At what biaxial strain in the (001) plane does the band gap of Li2O (antifluorite) reach 4.705 eV, within 0.010 eV? We answer this with PBE calculations in VASP. Only 0, +1.2, +2.4 and +3.6 % can be used as settings for the runs.

We started at 0 %, which gives 4.963 eV.

Starting from an extreme setting gave a value above the target. That leaves only the settings on one side, and +2.4 % comes next, at 4.780 eV.

The last two points, joined by a straight line, meet the target at about +3.4 %. We used +3.6 %, the nearest setting, which gives 4.699 eV.

This is close enough to 4.705 eV, and the search ends after three runs.